The aim is to identify the biaxial strain in the (11-20) plane for which the mean nearest-neighbour distance of Al2Ga3InN6 (P3m1) equals 1.9255 Å to within 0.0010 Å. This is addressed by calculations with VASP at the PBEsol level. The settings accessible to the calculations are restricted to -1, 0, +1 and +2 %.

The first calculation, at 0 %, gives 1.9370 Å.
It is known that stretching a crystal usually moves its atoms apart. With the value so far too high, -1 % was therefore calculated next, giving 1.9261 Å.
The target value, 1.9255 Å, is thus reached within the tolerance, and the search was stopped.